## Finding a crystal with a chosen band gap among crystals of space group Imm2

Candidates are calculated one after another until one has a band gap of 3.82 eV, within 0.20 eV. The pool holds 13 crystals of space group Imm2. The method is PBEsol in VASP. The following table lists each candidate with its mean atomic mass.

```json
[
  {"candidate": "InP", "mean atomic mass (u)": 72.90},
  {"candidate": "HgSb", "mean atomic mass (u)": 161.18},
  {"candidate": "PbTe", "mean atomic mass (u)": 167.40},
  {"candidate": "TaTe", "mean atomic mass (u)": 154.27},
  {"candidate": "ReSb", "mean atomic mass (u)": 153.99},
  {"candidate": "AgI", "mean atomic mass (u)": 117.39},
  {"candidate": "Sr2Sb3P", "mean atomic mass (u)": 95.25},
  {"candidate": "RbBr", "mean atomic mass (u)": 82.69},
  {"candidate": "NbAs", "mean atomic mass (u)": 83.91},
  {"candidate": "GaAs", "mean atomic mass (u)": 72.32},
  {"candidate": "GaSb", "mean atomic mass (u)": 95.74},
  {"candidate": "NaH", "mean atomic mass (u)": 12.00},
  {"candidate": "MoBi", "mean atomic mass (u)": 152.47}
]
```

This search draws on earlier results for crystals of space group Imm2. In those, the band gap was mostly smaller when the mean atomic mass was higher. The next candidate is chosen accordingly.

The first candidate is PbTe. Its band gap comes out as 0.44 eV.

The result falls short. Next comes GaAs, with a lower mean atomic mass of 72.32 u. The calculation gives 0.37 eV.

The calculation for GaAs did not bring the target closer. Clearly the mean atomic mass does not decide alone. The search continues. A result that is too low calls for a lower mean atomic mass. The candidate NaH has 12.00 u. It yields 3.83 eV.

This result meets the target of 3.82 eV. The search ends with this crystal.